Calculations with PBEsol in Quantum ESPRESSO 7.5 are used to find the biaxial strain in the (001) plane at which the density of WS3 (ReO3 type) equals 4.33 g/cm³ to within 0.02 g/cm³. The available settings are limited to 0, +1.5, +3 and +4.5 %, and no runs are possible in between.

Run 1 at +3 %: 4.43 g/cm³.

Status: the value is too high. It is known that stretching a crystal usually lowers its density. Setting +4.5 % lies on the side this indicates, and its result is 4.32 g/cm³. The search ends here, since the result is close enough to the target. Total: two runs.